The task is to find which of 9 crystals that contain potassium has a formation energy of -1.3249 eV/atom, within 0.0900 eV/atom. The formation energy is calculated one candidate at a time with MACE-MPA-0 in MACE. Previous calculations provide the mean nearest-neighbour distance of all candidates, as follows:

| candidate | structure | mean nearest-neighbour distance (Å) |
|---|---|---|
| KLaZr2O6 | Amm2 | 2.1996 |
| K2AuBi | Cmcm | 3.1572 |
| KTaAl2O6 | P4mm | 1.9827 |
| K2Zn6O7 | P4_2/mnm | 2.0706 |
| K2SnBr6 | P4/mnc | 2.8412 |
| KZn4AsO3 | P-6m2 | 2.1283 |
| K2SnI6 | P4/mnc | 3.1032 |
| KTlAg6Se4 | Cm | 2.7711 |
| KLiTa2O6 | R3 | 2.0288 |

For crystals that contain potassium, earlier results suggest a trend: the mean nearest-neighbour distance and the formation energy tend to rise together, so those with a larger mean nearest-neighbour distance mostly have a higher formation energy. This guides which one to pick. Starting with KLaZr2O6, the calculated formation energy is -3.3042 eV/atom. This is less than the target, which points toward a larger mean nearest-neighbour distance. K2SnI6, with 3.1032 Å, gives -1.0109 eV/atom. From a linear estimate based on the last two results, a mean nearest-neighbour distance of about 2.9795 Å is needed. Among the remaining crystals K2SnBr6, at 2.8412 Å, is nearest to that. It gives -1.3560 eV/atom. This crystal is the answer, since its result is within the tolerance of the target.